The question here is at which biaxial strain in the (0001) plane the density of SiGe (P6_3mc) reaches 4.099 g/cm³, within 0.010 g/cm³. I answered it with PET-OMat-S calculations in UPET. I should say that runs are possible at -4.5, -3, -1.5 and 0 % and at nothing in between.

At 0 %, the first calculation gave 3.808 g/cm³. The value so far is too low. Since stretching a crystal usually lowers its density, the next setting belongs on the side that corrects this, so I tried -3 %, which gives 4.004 g/cm³. A linear estimate from the last two runs gives about -4.5 %. The next run was therefore at -4.5 %, the nearest available setting, with a result of 4.104 g/cm³. This result is close enough to 4.099 g/cm³, so no further runs are needed. The search took three runs in total.